Using GFN1-xTB in tblite 0.8.0, I vary the strain along [11-20] under uniaxial stress until the transverse strain of BN (P6_3/mmc) is -0.135 % to within 0.030 %. For this, I am restricted to runs at -2, -1, +1 and +2 %.

Run 1 at +2 %: -0.308 %. Result is too low. From physics, a crystal that is stretched in one direction usually shrinks across it. Next I ran +1 %, and it gave -0.148 %. This is within tolerance, so the search ends after two runs.